At what share of Li replaced by Na does the band gap of LiTaO3 (R-3c) reach 4.30 eV, within 0.02 eV? Calculations with mBJ in VASP 6.6.1 are used to answer this. The geometries were taken from an earlier relaxation with r2SCAN. Calculations are available only at 0, 25, 50, 75 and 100 %.

The first run, at 75 %, gives 4.27 eV. The result is too low. With only one point the direction is unknown, so the next run is at 25 %, giving 4.48 eV. The target lies between the results at 25 % and 75 %, so the next run is at 50 %, between the two. It gives 4.36 eV. Between the adjacent settings 50 % and 75 % the result crosses 4.30 eV, but neither run is within the tolerance. Of the two, 75 % comes closest with 4.27 eV. Interpolating linearly, the target would be reached near 67 %.